This search goes through 9 crystals of space group P-43m that contain antimony to find one with a minimum optical phonon frequency of 48.46 cm⁻¹, within 2.00 cm⁻¹. Candidates are calculated one by one with PBEsol, using VASP. Each candidate's mean nearest-neighbour distance is known from earlier calculations. The values are:

| candidate | mean nearest-neighbour distance (Å) |
|---|---|
| In4Sb3P | 2.682 |
| Hf4CoIr3Sb4 | 2.648 |
| Ga3SbN4 | 2.016 |
| Cu3SbTe4 | 2.693 |
| InB3Sb4 | 2.388 |
| Ga4Sb3P | 2.503 |
| Al4Sb3P | 2.518 |
| AlGa3Sb4 | 2.651 |
| B4Sb3P | 2.106 |

To decide which candidate to try, we use what is known about crystals of space group P-43m that contain antimony. Earlier results show that those with a larger mean nearest-neighbour distance mostly have a lower minimum optical phonon frequency. First, In4Sb3P is calculated. The result is a minimum optical phonon frequency of 42.77 cm⁻¹. The result is below the target. The next choice is a crystal with a smaller mean nearest-neighbour distance: Hf4CoIr3Sb4, at 2.648 Å. It gives 91.38 cm⁻¹. The value exceeds the target, so a crystal with a larger mean nearest-neighbour distance comes next. For AlGa3Sb4, with 2.651 Å, the result is 48.60 cm⁻¹. This matches the target of 48.46 cm⁻¹ within the tolerance, so this crystal is the one we are looking for.